Which of 12 crystals of space group P4/mmm that contain lead has a Debye temperature of 102.48 K, within 10.00 K? The Debye temperature is calculated with PBEsol in VASP 6.6.1, one candidate at a time.

For the candidates, earlier calculations provide the volume per atom listed here.

```
candidate  volume per atom (Å³)
CdPb                      25.95
TaPbNO2                   13.24
ZrTiPb2O6                 13.12
NaPb3                     28.48
Mg4GePb                   23.89
LaPd2Pb                   21.45
SrPb                      32.62
Pb4Te3Se                  32.25
HfTiPb2O6                 13.00
SrHf2PbO6                 13.79
SrPbTe2                   34.96
LaPdPb2                   25.09
```

Guiding the choice here is a trend from earlier results for crystals of space group P4/mmm that contain lead, in which a larger volume per atom mostly comes with a lower Debye temperature.

The search begins with LaPd2Pb, which gives 164.87 K. Too high. Next comes LaPdPb2, whose volume per atom is larger at 25.09 Å³, and it gives 177.56 K. Contrary to the rule of thumb, the value for LaPdPb2 is further from the target, so more than volume per atom matters. The search proceeds. NaPb3 follows, as its volume per atom of 28.48 Å³ is larger and the last result was too high. The result is 105.74 K. The search is complete, since this crystal's result is within the tolerance.